The question: which of 12 single layers has an electron affinity of 6.4 eV, within 0.1 eV? The electron affinity is calculated with r2SCAN in GPAW 26.7.0, one candidate at a time. These calculations use structures that were relaxed with LDA. The following table lists the band gap of the candidates. All values come from earlier calculations.

```
candidate  band gap (eV)
ZnCd3I8             2.77
PbO                 2.77
Sc2TeSe2            1.28
GaSBr               1.82
HfSnS4              0.66
TiSnS4              0.18
SnSb2Te4            0.75
Zr2Se3S             0.71
WMoS4               1.99
ZnCd3Cl8            4.97
CoSBr               0.18
SnO                 2.72
```

For single layers, band gap and electron affinity tend to move in opposite directions. A larger band gap mostly means a smaller electron affinity. This trend steers the search. The first candidate is Sc2TeSe2. Its electron affinity comes out as 4.6 eV. The result is too low. TiSnS4 has a smaller band gap, namely 0.18 eV. It comes out at 6.3 eV. This is the crystal we were looking for. Its result matches the target, 6.4 eV.